Finding the pressure that gives HfWCN (R3m) the right mean nearest-neighbour distance

The aim here is to find the pressure at which the mean nearest-neighbour distance of HfWCN (R3m) reaches 2.1750 Å, within 0.0010 Å. Calculations with PBE in VASP 6.6.1 provide the answer. Runs are available at 0, 5, 10 and 15 GPa and at no other settings.

To begin with, a run at 0 GPa gives 2.2049 Å. It is known that pressure usually brings the atoms closer together. Since the value found so far is too high, the search shifts accordingly to 10 GPa, where the result is 2.1848 Å.

A straight line through the last two runs reaches the target at about 14.9 GPa. The nearest available setting is 15 GPa, which gives 2.1756 Å. This result is close enough to the target of 2.1750 Å, and the search stops.

The table below lists every run described above, in the order in which it was carried out.

| pressure (GPa) | mean nearest-neighbour distance (Å) |
|---|---|
| 0 | 2.2049 |
| 10 | 2.1848 |
| 15 | 2.1756 |